## Tuning the volume per atom of YAlO3 (cubic perovskite) by pressure

Using VASP 6.6.1 with PBEsol, the search determines the pressure at which the volume per atom of YAlO3 (cubic perovskite) equals 9.368 Å³, within a tolerance of 0.040 Å³. Runs are possible only at the following settings: 0, 5, 10, 15 and 20 GPa.

At 0 GPa, the starting point, the result is 9.939 Å³.

The latest result is too high. The next setting is taken from the side indicated by the fact that pressure lowers the volume per atom, so the search proceeds to 5 GPa, where the value is 9.722 Å³.

A straight line through the last two runs reaches the target at about 13.2 GPa. The nearest available setting is 15 GPa, which gives 9.348 Å³.

The value is close enough to the target, and the workflow ends the search at this point.